Films that contain indium: screening by electron affinity

Calculations with PBE in GPAW 26.7.0 are made, one candidate after another, to find which of 14 films that contain indium reaches an electron affinity of 3.6 eV within 0.1 eV. For each of the candidates, the band gap is already known from previous calculations and is shown below.

```
candidate         crystal structure                   film  band gap (eV)
GaIn2As3(11-20)                P3m1                  8.6 Å           0.95
AlIn4P5(100)                    I-4                 13.9 Å           1.02
ScInO3(0001)                    R-3                  4.8 Å           2.05
In2SbAs(11-20)                  R3m                  9.1 Å           0.67
GaInS3(11-20)                   R3c                  9.7 Å           1.00
GaInP2(11-20)                  P3m1                  4.0 Å           1.95
Sc2AlInN4(11-20)               P3m1                  6.9 Å           1.54
Sc3InN4(010)                   C2/m                  6.5 Å           1.00
GaInAs2(11-20)                 P3m1                  4.2 Å           1.77
InAs(110)               zinc blende                  6.6 Å           0.54
InCuSe2(110)                  I-42d                  4.1 Å           1.18
GaIn4As5(100)                  Imm2                  8.6 Å           0.85
AlInSbP(11-20)                  R3m                  8.6 Å           1.11
In2AsN(110)                       –  9 Å, N at the surface           0.18
```

The choice follows a trend seen in earlier results for films that contain indium, in which a larger band gap mostly goes with a smaller electron affinity. The first candidate is GaInS3(11-20), for which the electron affinity comes out as 5.5 eV. As the result exceeds the target, the next candidate should have a larger band gap. ScInO3(0001), with 2.05 eV, gives 3.3 eV. A straight line through the preceding two results points to a band gap of about 1.91 eV. The candidate nearest this value is GaInP2(11-20) (1.95 eV), for which 3.6 eV is obtained. This crystal therefore meets the requirement, and the search ends.